We have 9 crystals of space group Pnnm. We want one whose density of states near the Fermi level is 0.30 states/eV per atom, give or take 0.02 states/eV per atom. Candidates are calculated one by one with PBE in CP2K 2026.2. Before these calculations, each crystal structure had been relaxed with PBEsol.

The known values of mean atomic mass for the candidates are as follows.

```
candidate  mean atomic mass (u)
CoTe2                    104.71
HfMoN2                    75.61
FeB4                      19.82
NiAs2                     69.51
ScTaO2                    64.48
CuSe2                     73.83
MoSb2                    113.16
W2C                      126.56
PtGe2                    113.45
```

In crystals of space group Pnnm, mean atomic mass and density of states near the Fermi level mostly move together. Those with a higher mean atomic mass tend to have a higher density of states near the Fermi level. We choose with this in mind. Our first choice is W2C. The calculation gives 0.51 states/eV per atom. This is above the target. Next comes CoTe2, whose mean atomic mass is lower: 104.71 u. It gives 0.91 states/eV per atom. Against the rule of thumb, CoTe2 takes us further from the target. The mean atomic mass is clearly not the only factor. We keep going. A lower mean atomic mass should bring the value down. So we try FeB4, at 19.82 u. The result is 0.31 states/eV per atom. The search ends here. This crystal is the one.